We searched 11 films that contain germanium for an electron affinity of 3.185 eV within 0.060 eV, calculating one candidate at a time with LDA in CP2K. Earlier calculations give the band gap of each candidate:

```json
[
  {"candidate": "Ge2TeS(010)", "crystal structure": "Cm", "film": "8.0 Å", "band gap (eV)": 0.78},
  {"candidate": "GeSnTe2(100)", "crystal structure": "–", "film": "12 Å, Sn at the surface", "band gap (eV)": 0.27},
  {"candidate": "MgGe3SnO8(100)", "crystal structure": "–", "film": "10 Å, Sn at the surface", "band gap (eV)": 3.40},
  {"candidate": "SiGe5(100)", "crystal structure": "I-4m2", "film": "4.0 Å, H-capped", "band gap (eV)": 2.11},
  {"candidate": "Ge3TeSeS(010)", "crystal structure": "Cm", "film": "7.9 Å", "band gap (eV)": 0.77},
  {"candidate": "GeTe(11-20)", "crystal structure": "–", "film": "10 Å, Ge at the surface", "band gap (eV)": 0.63},
  {"candidate": "SiGe4(100)", "crystal structure": "C2/m", "film": "17.1 Å, H-capped", "band gap (eV)": 0.80},
  {"candidate": "SiGe(001)", "crystal structure": "Pmma", "film": "5.5 Å, H-capped", "band gap (eV)": 1.90},
  {"candidate": "SiGe2Pb(11-20)", "crystal structure": "P3m1", "film": "8.3 Å", "band gap (eV)": 0.33},
  {"candidate": "Ge3Se2O4(101)", "crystal structure": "–", "film": "7 Å, Se at the surface", "band gap (eV)": 0.67},
  {"candidate": "Ge2SnTe2Se(11-20)", "crystal structure": "P3m1", "film": "6.3 Å", "band gap (eV)": 0.44}
]
```

For films that contain germanium, earlier results mostly pair a larger band gap with a smaller electron affinity, and this guides the search.

The first candidate is Ge3Se2O4(101), with an electron affinity of 4.674 eV.

Since the value is too high, we pick SiGe5(100) with its larger band gap (2.11 eV) and obtain 2.529 eV.

A linear estimate from the last two results points to a band gap near 1.67 eV, so we take SiGe(001) (1.90 eV), the nearest remaining, and get 3.149 eV.

This lies close enough to the target of 3.185 eV, which makes this crystal the answer.